Using PBE in Quantum ESPRESSO, I searched for the biaxial strain in the (001) plane that brings the band gap of Sc3InN4 (C2/m) to 0.96 eV, within 0.01 eV. The available settings are -3, -2, -1 and 0 %. No runs are possible between or beyond these values.

The first run, at 0 %, gave 1.01 eV. My first run used a setting at one end of the available range, and its value was already too high. That left only the settings on one side, so I ran -1 % next, which gave 1.00 eV. The last step went the right way but not far enough, so I went on to -3 %. It gave 0.91 eV. Following a straight line through the last two runs leads to about -1.9 %. The nearest available setting, -2 %, gave 0.95 eV. Since this lies within the tolerance, no further runs were needed. The search took four runs in total.